Wanted is the pressure at which the volume per atom of GaAlN2 (Pmn2_1) comes to 10.790 Å³, give or take 0.020 Å³. The answer comes from calculations with PBEsol in VASP. Results can be obtained at 0, 2, 4 and 6 GPa only.

A first calculation at 0 GPa yields 10.910 Å³. So far the value is too high. It is known that pressure lowers the volume per atom. This points to 4 GPa as the next setting. The result is 10.698 Å³.

The linear estimate from the last two runs is about 2.3 GPa. The next run uses the nearest available setting, 2 GPa, and gives 10.802 Å³. This meets the target of 10.790 Å³. The search took three runs.